**Thickness of a film with (111) faces needed for a chosen surface energy in AgSn2 (fluorite)**

This search finds the thickness of a film with (111) faces for which the surface energy of AgSn2 (fluorite) equals 0.44 J/m² within 0.01 J/m². Calculations: PBE, GPAW. The available settings are 3.9, 7.9, 11.8 and 15.7 Å. No other settings can be run.

We start at 11.8 Å. The result is 0.41 J/m². Below target. With only one run the direction is unclear, so we test 7.9 Å, which gives 0.37 J/m². Going this way does not help. At 15.7 Å, on the other side, the result is 0.44 J/m². The value is close enough. The search ends after three runs.